Sought is the strain along the line at right angles to a shortest lattice vector under uniaxial stress that brings the minimum direct gap of GaIn3Te2Se2 (single layer) to 1.331 eV, to within 0.004 eV, as calculated with PBE+D3 in VASP 6.6.1. The crystal structures were relaxed beforehand with another method, PBEsol. At settings other than -2, -1, 0, +1 and +2 %, no runs are possible.

At 0 %, the first run gives 1.310 eV. The result lies below the target. To find the direction, a second run is made at -1 %: 1.328 eV. Here the result meets the target of 1.331 eV within the tolerance, and the search is finished.